# Pressure as a handle on the Drude plasma energy of Zr (hcp)

I looked for the pressure that brings the Drude plasma energy of Zr (hcp) to 4.53 eV, within 0.02 eV, using PBEsol in the unnamed plane-wave code. Runs are limited to 0, 2, 4 and 6 GPa, and no other settings are available.

The first setting tried is 0 GPa, which gives 4.17 eV. That first value was too low, and because it came from the setting at the edge of the range, there's just one direction left to try. 4 GPa came next and gave 4.37 eV.

From the last two runs, a linear estimate gives about 7.2 GPa. The next run is at 6 GPa, the closest setting available, and it gives 4.53 eV. That sits within the tolerance of the target, so no further runs are needed. Total: three runs.

The table below gathers every run from the steps above, in chronological order.

```
pressure (GPa)  Drude plasma energy (eV)
0                                   4.17
4                                   4.37
6                                   4.53
```